## Selection of a candidate from crystals of two elements on the basis of Young's modulus

We sought, among 12 crystals of two elements, a crystal with a Young's modulus of 404 GPa, within 10 GPa. The Young's modulus was calculated for one candidate at a time with HSE06 in the unnamed code.

For reference, the values of volume per atom obtained in earlier calculations are summarised below for all candidates.

| candidate | volume per atom (Å³) |
|---|---|
| Ta3Ir (Pm-3n) | 16.9 |
| Ni4W (I4/m) | 11.3 |
| Ta3In (P4/mmm) | 18.7 |
| GaN (rock salt) | 9.3 |
| Cr2N (P-31m) | 9.2 |
| Mo3Ge (Pm-3n) | 14.8 |
| TaN (WC type) | 10.7 |
| Al3Rh (P6_3/mmc) | 15.1 |
| Pt4Mo (I4/m) | 15.0 |
| NiB (Cmcm) | 7.8 |
| SrO (NiAs type) | 16.9 |
| PdGe (Pnma) | 16.0 |

For crystals of two elements, earlier calculations indicate that the Young's modulus is mostly lower where the volume per atom is larger. This relation informed the order in which candidates were examined.

The first candidate is Al3Rh, for which the Young's modulus comes out at 170 GPa.

Being below the target, this result points to a smaller volume per atom. Cr2N, with 9.2 Å³, was therefore calculated next and gives 405 GPa.

The search thus ends with this crystal, whose value agrees with the target of 404 GPa within the tolerance.